Aim of this experiment: find, among 10 films with (001) faces, one with a band gap of 5.053 eV (tolerance 0.100 eV). Method: PBE in VASP 6.6.1, one candidate after the other. Earlier calculations already give the mean nearest-neighbour distance for every candidate. These values are collected in the following table.

| candidate | crystal structure | film | mean nearest-neighbour distance (Å) |
|---|---|---|---|
| NiSbS(001) | P2_13 | 11.9 Å | 2.3921 |
| ZnO(001) | rock salt | 8.7 Å | 2.1534 |
| SnS2(001) | Fd-3m | 5.3 Å | 2.4956 |
| LaMnSi2(001) | Cmcm | 4.0 Å | 2.5679 |
| Pd5Rh2(001) | – | 14 Å, Rh at the surface | 2.7307 |
| ZnP2O6(001) | C2/c | 4.7 Å | 1.5675 |
| CrFeNiO3(001) | – | 13 Å, Cr at the surface | 2.0526 |
| YN(001) | rock salt | 12.3 Å | 2.3757 |
| Li2CO3(001) | C2/c | 8.7 Å | 1.4953 |
| Sr2FeO4(001) | I4/mmm | 18.7 Å | 2.1041 |

To guide the choice, we rely on a trend seen in earlier results for films with (001) faces: where the mean nearest-neighbour distance is larger, the band gap is mostly smaller. Run 1: LaMnSi2(001), which gives 0.000 eV. Since we are below the target, we move to a smaller mean nearest-neighbour distance. Li2CO3(001), at 1.4953 Å, gives 5.008 eV. That meets the target of 5.053 eV, so the search stops with this crystal.